Aim: among 13 crystals that contain carbon, find one with a bulk modulus of 176.14 GPa, within 7.00 GPa. Candidates are calculated one by one with PET-OMat-S in UPET. Candidates and their formation energy from prior calculations:

```
candidate   structure  formation energy (eV/atom)
Si3Ge3PbC         R3m                        0.37
CrFeCN           P3m1                        0.03
HfCrCN            R3m                       −0.77
TiTa2WC2N2       P3m1                       −0.59
TaNbCN            P-6                       −0.70
Pd4C            Pm-3m                        0.22
Ta4Nb2CN2          C2                       −0.80
SiGe3C             Cm                        0.31
Si3SnC4         P-43m                        0.08
Si3GePb4C8      I-4m2                        0.82
Ti2TaAlC2    P6_3/mmc                       −0.78
NbCrAlC        P6_3mc                       −0.31
Ti2VC2N          I4mm                       −1.04
```

Among crystals that contain carbon, those with a higher formation energy have mostly had a lower bulk modulus in earlier results. The choice follows this trend.

The first candidate, Si3Ge3PbC, gives 73.23 GPa.

Since the value is below the target, TiTa2WC2N2 follows, with its lower formation energy of −0.59 eV/atom. It gives 289.55 GPa.

The last two results, joined by a straight line, place the target near a formation energy of −0.09 eV/atom. Of the remaining candidates, CrFeCN (0.03 eV/atom) is closest. Result 200.71 GPa.

A straight line through the last two results puts the target at a formation energy of about 0.20 eV/atom. Nearest among those left: Pd4C (0.22 eV/atom), giving 174.48 GPa.

This crystal meets the target within tolerance, found after four runs. End of search.